# A crystal with the wanted density of states near the Fermi level among crystals of space group P3m1

Target: a density of states near the Fermi level of 0.6 states/eV per atom, within 0.1 states/eV per atom, for one of 8 crystals of space group P3m1. Calculations are done one at a time with vdW-DF2 in SIESTA. Structures used here were first relaxed at the rev-vdW-DF2 level.

For each candidate the table gives the mean atomic mass, which is known beforehand.

| candidate | mean atomic mass (u) |
|---|---|
| ReSnS4 | 72.2 |
| NbWTe2Se2 | 115.0 |
| ReWTe2Se2 | 130.5 |
| B2TeC | 40.3 |
| TiWTe2Se2 | 107.5 |
| ZrWTe2Se2 | 114.7 |
| TiSnSe2S2 | 64.8 |
| GaGe2SbTe5 | 108.3 |

Guide for the choice: in earlier results for crystals of space group P3m1, mean atomic mass and density of states near the Fermi level mostly rise together.

Run 1 is TiWTe2Se2. Result: 0.3 states/eV per atom. The result lies below the target. The next candidate therefore has a higher mean atomic mass: NbWTe2Se2, at 115.0 u, which gives 0.6 states/eV per atom. It meets the target of 0.6 states/eV per atom. This is the crystal sought.